Search over biaxial strain in the (001) plane for a target strain normal to the plane of NbCoCu (Imma)

Target: a strain normal to the plane of 1.82 % (within 0.20 %) for NbCoCu (Imma). The biaxial strain in the (001) plane is varied and each setting is calculated with PET-OMat-S in UPET. The entries for this crystal cover -1.6, -0.8, +0.8 and +1.6 % and no other settings.

The search begins at +0.8 % with a result of -0.82 %. The last result is too low. As a crystal that is stretched in a plane usually gets thinner across it, the next candidate is -0.8 %, whose run gives 0.85 %. Drawing a straight line through the last two runs puts the target near -1.73 %. The closest available setting is -1.6 %, which gives 1.73 %. The result lies within the tolerance, and the search stops here.